**A survey of crystals of four elements for a chosen isotopically pure lattice thermal conductivity at 300 K**

The question here is which of 9 crystals of four elements has an isotopically pure lattice thermal conductivity at 300 K of 3.90 W/(m K), within 0.90 W/(m K), with the isotopically pure lattice thermal conductivity at 300 K calculated for one candidate at a time at the PET-OMat-S+D3(BJ) level in UPET.

Earlier calculations provide the transverse speed of sound for every candidate, as summarised below.

| candidate | transverse speed of sound (km/s) |
|---|---|
| Al2InAsP2 (Imm2) | 3.2 |
| Zn2HgTe2Se (I-4m2) | 1.7 |
| Al2InP2N (Imm2) | 3.6 |
| Al2InSbP2 (Imm2) | 2.8 |
| Cu2HgGeTe4 (I-42m) | 1.6 |
| ScAlIn2N4 (R3m) | 4.2 |
| Ga4In2Sb3As3 (P3m1) | 2.3 |
| AlGaIn2P4 (P-4m2) | 3.0 |
| MgZn2Te2Se (I-4m2) | 1.9 |

Among crystals of four elements, earlier results indicate that a higher transverse speed of sound mostly goes together with a higher isotopically pure lattice thermal conductivity at 300 K, which served as a guide in selecting the next candidate.

1. Beginning with Al2InAsP2, one obtains an isotopically pure lattice thermal conductivity at 300 K of 23.44 W/(m K).
2. The value lies above the target, which points to a candidate whose transverse speed of sound is lower. For Zn2HgTe2Se, with 1.7 km/s, the result is 1.36 W/(m K).
3. On a linear estimate from the two latest results, the target corresponds to a transverse speed of sound of roughly 1.9 km/s, so MgZn2Te2Se (1.9 km/s), the closest of those left, is calculated next and yields 7.27 W/(m K).

In this case the search was unsuccessful. Its guiding rule and the data gathered indicate that the wanted crystal would have a transverse speed of sound between 1.7 km/s and 1.9 km/s. Because no untested candidate lies within that interval, the search stopped at this point, with Zn2HgTe2Se's value of 1.36 W/(m K) as the nearest result.